# Determination of the biaxial strain in the (0001) plane at which Al3GaInP5 (R3m) attains a given density

The question to be answered is at which biaxial strain in the (0001) plane the density of Al3GaInP5 (R3m) reaches 3.26 g/cm³, within 0.01 g/cm³. It is answered by calculations with r2SCAN in VASP. The settings at which a calculation may be performed are restricted to 0, +1.2, +2.4 and +3.6 %.

A starting value of 3.14 g/cm³ is obtained at +2.4 %. It is known that stretching a crystal usually lowers its density. With the current value too low, the setting is therefore moved to 0 %, and 3.26 g/cm³ is obtained. Since this lies within the tolerance, no further run is needed.